For Al3Cu2Pt (Fmm2), we want the pressure at which its lattice parameter a equals 4.6517 Å within 0.0020 Å. Runs with PET-OMat-S in UPET settle this. Calculations were possible only at 0, 1.5, 3 and 4.5 GPa.

Starting with 0 GPa, we get 4.6682 Å. The value so far is too high. Since pressure usually shortens the lattice parameters, the next setting should lie on the side that corrects this, so we try 3 GPa, which gives 4.6376 Å.

From the last two runs, a linear estimate gives about 1.6 GPa. We take the nearest available setting, 1.5 GPa, and obtain 4.6525 Å. With this result inside the tolerance, we can stop the search.

Below is the full list of runs from this part of the work, in chronological order.

```
pressure (GPa)   a (Å)
0               4.6682
3               4.6376
1.5             4.6525
```